# Adjusting the biaxial strain in the (010) plane to obtain a given minimum direct gap in Mg2ZnO3 (Immm)

At which biaxial strain in the (010) plane does the minimum direct gap of Mg2ZnO3 (Immm) come to 5.373 eV, within 0.030 eV? I answered this with calculations using GLLB-SC in GPAW 26.7.0. Before these calculations, I relaxed all structures with PBE. Only -2, -1, 0, +1 and +2 % can be used as settings.

A first run at 0 % results in 5.511 eV. Because the result is too high and a single point gives no direction, the next run was at +2 %. It yields 5.205 eV. A straight line through the last two runs reaches the target at about +0.9 %. The nearest available setting is +1 %, which gives 5.359 eV. The value is within the tolerance, so the search was complete after three runs.